## The biaxial strain in the (111) plane that gives AlN (zinc blende) a chosen volume per atom

The task is to find a biaxial strain in the (111) plane for AlN (zinc blende). At that biaxial strain in the (111) plane, the volume per atom should be 10.479 Å³, within 0.010 Å³. Calculations with MEAM in LAMMPS 22 Jul 2025 answer this. The settings at which a calculation may be performed are restricted to 0, +0.75, +1.5 and +2.25 %.

The search begins at +1.5 %. There the value is 10.560 Å³. So far the result was too high. It is known that stretching a crystal usually gives it more volume. That pointed to 0 % as the next setting. The run gave 10.396 Å³. A linear estimate from the last two runs points to about +0.76 %. The run at +0.75 % is the nearest possible. Its value is 10.479 Å³. The value is close enough to the target. No further runs are needed.